At what pressure does the lattice parameter c of Zn2GeSbP (P4mm) equal 6.9119 Å to within 0.0100 Å? This is determined by PBE calculations in GPAW. Runs can be performed at 0, 1.5, 3 and 6 GPa, and at no other setting.

The search begins at 0 GPa, where the value obtained is 7.1411 Å.

The setting 1.5 GPa is chosen next, since the value so far is too high and pressure usually shortens the lattice parameters. The calculation at 1.5 GPa gives 7.0602 Å.

The linear estimate based on the last two runs is 4.2 GPa. At 3 GPa, the nearest setting available, the result is 7.0012 Å.

Assuming a straight line through the last two results, the target lies near 5.3 GPa. The run is made at the closest available setting, 6 GPa, and gives 6.9078 Å.

With this result the target of 6.9119 Å is reached within the tolerance, and the search stops.